Target: a volume per atom of 24.287 Å³ for Ga7Sb3P4 (R3m), give or take 0.050 Å³. The setting to find is the biaxial strain in the (11-20) plane. Calculations are done with r2SCAN in VASP 6.6.1. The available settings are -1.5, -0.75, 0, +0.75 and +1.5 %. There are no runs at any other setting.

We start at -0.75 %. That gives 23.534 Å³. Current value: too low. The physics says that stretching a crystal usually gives it more volume, so the next setting is +0.75 %, and it yields 24.027 Å³. A linear estimate from the last two runs gives about +1.54 %. The closest available setting is +1.5 %, and it gives 24.302 Å³. That meets the target of 24.287 Å³ within the tolerance, which ends the search.